## Searching among films that contain arsenic for a given ionisation energy

This search runs through 14 films that contain arsenic to find an ionisation energy of 5.462 eV, allowing 0.030 eV. Calculations with LDA in CP2K are done for one crystal at a time. The crystal structures were relaxed beforehand with PBE. For each candidate, the band gap is already available from previous calculations.

```
candidate          crystal structure                   film  band gap (eV)
In5AsP4(100)                   I-4m2                  4.2 Å           1.62
Ga5AsP4(100)                    Imm2                  5.9 Å           0.39
Al3SbAsP(11-20)                 P3m1                  4.1 Å           1.87
Al2AsP(11-20)                   P3m1                  9.9 Å           1.64
AlTlAsP(010)                      Pm                 14.6 Å           0.64
Ga5As3P2(11-20)                  R3m                  6.0 Å           0.36
Al2Ga3As5(100)                  Imm2                  6.1 Å           0.33
In5As4N(11-20)                   R3m                  8.5 Å           0.56
K2NaAlAs2(010)                  Ibam                 22.7 Å           0.76
Ga5As2P3(11-20)                  R3m                  4.0 Å           1.70
Al2Ga4Sb4AsP(010)                  –  9 Å, P at the surface           0.60
AlGaIn3As3N2(010)                 Cm                  5.8 Å           0.51
Al3Ga2As5(11-20)                 R3m                  4.1 Å           1.77
Ga2In3As4P(100)                 Imm2                  4.2 Å           1.15
```

For films that contain arsenic, earlier results indicate that the ionisation energy is mostly higher where the band gap is larger. This serves as a guide. The first candidate is Al2AsP(11-20). Its ionisation energy comes out as 5.677 eV. The result exceeds the target. The next candidate should have a smaller band gap, and In5AsP4(100), at 1.62 eV, is chosen. It yields 5.459 eV. This is the crystal sought. The search ends after two runs.